Among 11 crystals of space group P3m1, one with an effective electron mass of 0.724 mₑ, within 0.020 mₑ, was sought by calculating candidates in sequence with Quantum ESPRESSO 7.5 and PBE. All structures had first been relaxed using PBEsol. Earlier calculations provide the following values of the minimum direct gap for the candidates.

```
candidate   minimum direct gap (eV)
Y2GaBN4                        1.22
GaB3P2N2                       0.59
B3AsPN                         0.30
Si3SnO8                        3.24
NaLiS2                         1.21
LaScO3                         3.84
YGaN2                          1.21
Zn2Cd4SeS5                     0.75
KLiS2                          1.44
Mg2Cd4SeS5                     1.04
RbLiS2                         1.45
```

Earlier results show a tendency among crystals of space group P3m1: a larger minimum direct gap mostly goes with a larger effective electron mass. This served as a guide for the choice.

A first calculation for Zn2Cd4SeS5 gave 0.122 mₑ. This is too low, so I turned to a crystal with a larger minimum direct gap: Si3SnO8, whose minimum direct gap is 3.24 eV. It gave 0.769 mₑ. This is too high, so I turned to a crystal with a smaller minimum direct gap: RbLiS2, whose minimum direct gap is 1.45 eV. It gave 0.717 mₑ. This crystal is the one that was sought, and the search ended after three runs.